Task: find the pressure that brings the change in volume per atom of V2RuMo (Heusler) to -0.53 % (tolerance 0.08 %). Method: r2SCAN, program: VASP 6.6.1. The calculations are restricted to the settings 1.5, 3, 4.5 and 6 GPa.

At 4.5 GPa, the first run yields -1.67 %. The value is too low, and the direction is not yet known. A second run at 3 GPa gives -1.13 %.

From the last two runs, a straight line puts the target near 1.3 GPa. Taking the closest setting, 1.5 GPa, gives -0.58 %. The deviation from the target -0.53 % is within the tolerance. The search ends here.